**TaNi6W (P-6m2): adjusting biaxial strain in the (0001) plane to obtain a required mean nearest-neighbour distance**

The aim is to find the biaxial strain in the (0001) plane at which TaNi6W (P-6m2) attains a mean nearest-neighbour distance of 2.4672 Å (tolerance 0.0030 Å). Calculations with PET-OMat-S in UPET are used to answer this. Results can be obtained at -2.4, -1.6, -0.8 and 0 %. Intermediate or additional settings are not available.

The run at 0 % returns 2.5257 Å. At this stage the result is too high. It is known that stretching a crystal usually moves its atoms apart. The search therefore moves to −0.8 %, where the value is 2.5056 Å.

A linear estimate from the last two results places the target near −2.33 %. At −2.4 %, the closest setting available, the value is 2.4656 Å. This lies within the tolerance, and the search ends here.

The runs described above are collected in the table that follows, ordered as they were performed.

| strain (%) | mean nearest-neighbour distance (Å) |
|---|---|
| 0 | 2.5257 |
| −0.8 | 2.5056 |
| −2.4 | 2.4656 |